Finding the biaxial strain in the (001) plane that gives LaN (rock salt) a target volume per atom

Which biaxial strain in the (001) plane gives LaN (rock salt) a volume per atom of 18.728 Å³, within 0.040 Å³? We address this with PBE+D3(BJ) calculations in SIESTA. Calculations are available only at 0, +1, +2 and +3 %.

At 0 %, the first calculation yields 18.452 Å³.

The result to date is too low. The next step follows from the fact that stretching a crystal usually gives it more volume. Setting +1 % gives 18.701 Å³.

This agrees with the target within the tolerance, and the search ends.